The aim is to find, among 11 crystals that contain oxygen, a crystal whose mean nearest-neighbour distance is 1.9979 Å to within 0.0200 Å. Candidates are calculated one after another using SCAN in VASP 6.6.1.

Known values of mean atomic mass for the candidates are listed in the following table.

\begin{tabular}{lr}
\hline
candidate & mean atomic mass (u) \\
\hline
SnSiO4 (Cmmm) & 35.13 \\
LuSbO4 (P2\_12\_12) & 60.12 \\
NaCNO (R3m) & 16.25 \\
SiGePbO6 (P2) & 44.88 \\
CdO (zinc blende) & 64.20 \\
TaHgO3 (cubic perovskite) & 85.91 \\
PbTiO3 (P4mm) & 60.61 \\
Ca2TiNbO6 (P4/mmm) & 31.69 \\
K2IBrO6 (R3m) & 38.10 \\
La2LuYO6 (P3m1) & 63.77 \\
SiO2 (fluorite) & 20.03 \\
\hline
\end{tabular}

Earlier results for crystals that contain oxygen show that those with a higher mean atomic mass mostly also have a larger mean nearest-neighbour distance. This relation guides the choice of the next candidate. For the first candidate, NaCNO, the mean nearest-neighbour distance comes out as 1.4963 Å. The last value being too low, La2LuYO6 follows, with a higher mean atomic mass of 63.77 u. It returns 2.2993 Å. The straight line through the two most recent results reaches the target near a mean atomic mass of 45.93 u. SiGePbO6, with 44.88 u, is the closest candidate left. Its result is 1.7079 Å. From the last two results, a straight line indicates a mean atomic mass of roughly 54.14 u. LuSbO4, whose mean atomic mass of 60.12 u is nearest among those left, gives 1.9998 Å. This is the crystal that was sought, and the search ends here.